I looked for one of 16 crystals that contain nickel with a volume per atom of 12.95 Å³ within 0.10 Å³, calculating the candidates one by one with LDA in the unnamed code.

We already have the mean atomic mass for all of them, as listed here.

| candidate | structure | mean atomic mass (u) |
|---|---|---|
| In2NiCu7Ag2 | Pmm2 | 79.07 |
| Co3Ni4Si4 | P3m1 | 47.63 |
| CoNiGe2 | Pmc2_1 | 65.72 |
| CoNi3Si8 | P4/mmm | 38.31 |
| La2GaInNi8 | P-6m2 | 77.66 |
| NiAu2Pt | P-6m2 | 161.93 |
| InNi4Sn2Sb | I4/mmm | 88.60 |
| Ni2PtSi3 | P-4m2 | 66.12 |
| CoNiPd2Ge4 | Pm | 77.62 |
| NiPtSiGe | Pm | 88.62 |
| MnCoNi3Pd3 | P-4m2 | 76.15 |
| NiCu2Hg | P4/mmm | 96.59 |
| NiAs | NiAs type | 66.81 |
| Ni2RuSi3 | P-4m2 | 50.45 |
| CoNiPt4 | P4/mmm | 149.66 |
| NiRuSi | half-Heusler | 62.62 |

Among crystals that contain nickel, a higher mean atomic mass usually goes with a larger volume per atom, at least in earlier results. That steered which candidates I picked.

For CoNiPd2Ge4, the first candidate, the volume per atom came out as 14.02 Å³. Being above the target, this pointed towards a lower mean atomic mass, so I took Ni2RuSi3 next, with a mean atomic mass of 50.45 u, and got 12.91 Å³. With 12.91 Å³, Ni2RuSi3 is within range of 12.95 Å³, which ended the search after two runs.